We want to know at which pressure the effective hole mass of Na2GeO3 (Cmc2_1) comes to 3.015 mₑ, give or take 0.050 mₑ. The calculations were done with PBEsol in GPAW 26.7.0. Keep in mind that we can run it at 0, 5, 10 and 20 GPa, and at no other setting.

Starting at 0 GPa, the result was 3.266 mₑ. The first run was at one end of the available settings, and its result came out too high. That leaves only the settings on one side, so the next run used 5 GPa, which gives 3.047 mₑ. That meets the target within the tolerance, so there was no need to go further. In all, the search used two runs.